At which strain along [001] under uniaxial stress does the transverse strain of MgO (P4_2/mnm) come to 0.39 %, within 0.08 %? I answered this with calculations using PBE in GPAW 26.7.0. Only -2, -1, +1 and +2 % can be used as settings.

I started at +2 %, which gives −0.86 %. At this point the result was too low. It is known that a crystal that is stretched in one direction usually shrinks across it, so the next run used −1 % and gave 0.41 %. The value is within the tolerance, so the search was complete after two runs.